Aim of this experiment: find, among 8 crystals that contain aluminium, one with a band gap of 1.9 eV (tolerance 0.1 eV). Method: mBJ in VASP, one candidate after the other. Structural relaxation was done beforehand, with PBEsol.

Each candidate is listed below with its mean atomic mass, which is known in advance.

| candidate | mean atomic mass (u) |
|---|---|
| Al10Sb3As2P5 (Pm) | 47.0 |
| ScAl2N3 (Immm) | 23.5 |
| AlIn2N3 (P-3m1) | 49.8 |
| ScAl2GaO6 (Imm2) | 26.5 |
| ScAlBi2O6 (P4/mmm) | 58.6 |
| Al3InO6 (Pm) | 29.2 |
| ScAl3O6 (Pm) | 22.2 |
| AlGa2Sb3 (Imm2) | 88.6 |

Previous results for crystals that contain aluminium suggest a rule we can use here: a higher mean atomic mass mostly comes with a smaller band gap. We pick candidates accordingly.

1. Run 1: Al3InO6, which gives 3.9 eV.
2. Too high. The next candidate should have a higher mean atomic mass, so we take AlIn2N3, whose mean atomic mass is 49.8 u. Result: 2.1 eV.
3. The value exceeds the target. A candidate with a higher mean atomic mass is ScAlBi2O6 (58.6 u), and its result is 1.9 eV.

This crystal is therefore the one we were looking for, and the search ends after three runs.